### Energy above the bulk screening across sheets that contain selenium

Target: an energy above the bulk of 0.44 J/m², within 0.01 J/m², among 8 sheets that contain selenium. Each candidate is calculated separately with rev-vdW-DF2 in VASP 6.6.1. For each candidate, the layer spacing from earlier calculations is as follows.

| candidate | form | layer spacing (Å) |
|---|---|---|
| B2SeC | 2 layers | 5.932 |
| SnAsSe3 | 2 layers | 6.851 |
| GeTeSe | 4 layers | 6.447 |
| TiPtTeSe3 | 2 layers | 6.094 |
| W2SeS3 | 3 layers | 6.310 |
| Hf4Se3S5 | 2 layers | 6.016 |
| BiSb3Te3Se3 | 2 layers | 9.959 |
| InSe | 3 layers | 8.347 |

Trend for sheets that contain selenium from earlier results: larger layer spacing, mostly lower energy above the bulk. The search follows this trend.

Run 1: TiPtTeSe3, energy above the bulk 0.42 J/m². Too low. Moving to a smaller layer spacing, B2SeC (5.932 Å) is calculated next and gives 0.44 J/m². With a deviation from 0.44 J/m² inside the tolerance, this crystal is the one sought.